This example asks at which pressure the lattice parameter a of GaB5P2N4 (Cm) equals 14.657 Å, to within 0.002 Å. We answer it by calculations in UPET 0.3.1 with PET-OMAD-S+D3(BJ). Calculations are available only at the following settings: 0, 0.5, 1 and 2 GPa.

The first run, at 0 GPa, gives 14.608 Å.

Since the first run already sat at one end of the range of settings and its value was too low, the remaining candidates all lie on one side of it. Of these, 0.5 GPa comes next, and it gives 14.617 Å.

The last step went the right way but not far enough, so the next run is at 2 GPa, further on. It gives 14.657 Å.

This lies close enough to the target, and we stop here.